## Maximum zone-centre phonon frequency without LO shift among crystals that contain selenium

Target: a maximum zone-centre phonon frequency without LO shift of 214 cm⁻¹, within 10 cm⁻¹. Candidates: 15 crystals that contain selenium. Method: PBE+D3(BJ) in Quantum ESPRESSO 7.5, one calculation at a time. From earlier calculations, the mean nearest-neighbour distance is known for every candidate. It is listed below.

| candidate | mean nearest-neighbour distance (Å) |
|---|---|
| Ga2SeS (P-6m2) | 2.4068 |
| Al2Se2BrCl (Pmm2) | 2.4648 |
| GaInSe2 (R3m) | 2.5690 |
| Al4SeS3 (P3m1) | 2.3465 |
| P2Se3 (R-3m) | 2.5461 |
| Bi2SeO2 (I4/mmm) | 2.5142 |
| InSe (C2/m) | 2.6858 |
| Sb2Te2Se (R-3m) | 2.9881 |
| SnSeS (P3m1) | 2.6441 |
| RbMg2AsSe (I-4m2) | 2.6681 |
| Ga2SeS (P6_3mc) | 2.4079 |
| In2SeS (P-3m1) | 2.5951 |
| HgPbTeSe (P6_3mc) | 2.8101 |
| CaSe2 (I4/mmm) | 2.6469 |
| Ga3InSe4 (P3m1) | 2.5151 |

Earlier results for crystals that contain selenium show a trend. Those with a larger mean nearest-neighbour distance mostly have a lower maximum zone-centre phonon frequency without LO shift. This guides the choice.

The first candidate is Ga2SeS (P6_3mc). Its maximum zone-centre phonon frequency without LO shift comes out at 335 cm⁻¹.

Too high. Next comes a crystal with a larger mean nearest-neighbour distance, CaSe2 (2.6469 Å). Result: 250 cm⁻¹.

A straight line through the last two results puts the target at a mean nearest-neighbour distance of about 2.7481 Å. Of the candidates left, HgPbTeSe comes nearest, at 2.8101 Å. It gives 158 cm⁻¹.

From the last two results, a straight line gives a mean nearest-neighbour distance of about 2.7108 Å. The candidate InSe, at 2.6858 Å, is nearest. It gives 212 cm⁻¹.

The result is within the tolerance. The search ends with this crystal.